## Screening crystals of space group Cmm2 by minimum optical phonon frequency

Among 10 crystals of space group Cmm2, one with a minimum optical phonon frequency of 39 cm⁻¹, within 4 cm⁻¹, was sought. Candidates were calculated one after another with PBE in VASP 6.6.1. Earlier calculations had already given the bulk modulus for every candidate. These values are shown in the table.

```
candidate    bulk modulus (GPa)
Ga3InSb2As2                48.1
Sc2Al3In3N8               149.1
SiGe2SnO8                 208.5
TiTaW2                    212.2
SrZrAg2S4                  41.2
BaZrAg2Te4                 18.2
NbW2Mo3                   258.2
SiGeSn2O8                 193.9
Hf2SiSnO8                 211.3
SrZrAg2Se4                 22.3
```

For crystals of space group Cmm2, earlier results indicated that the minimum optical phonon frequency was mostly higher when the bulk modulus was higher. Candidates were picked on that basis.

First, NbW2Mo3 was calculated. Its minimum optical phonon frequency came out as 67 cm⁻¹. The result lay above the target. The next candidate, SiGeSn2O8, had a lower bulk modulus (193.9 GPa) and gave 138 cm⁻¹. SiGeSn2O8 did not follow the rule of thumb: its result moved away from the target. Factors besides the bulk modulus played a part, and further candidates were calculated. Since the value exceeded the target, BaZrAg2Te4 was chosen for its lower bulk modulus of 18.2 GPa. Its result was 22 cm⁻¹. A straight line through the last two results put the target at a bulk modulus of about 43.9 GPa. Of the remaining candidates, SrZrAg2S4 came nearest (41.2 GPa) and gave 40 cm⁻¹. It matched 39 cm⁻¹ within the tolerance, which identified it as the crystal looked for. The search took four runs.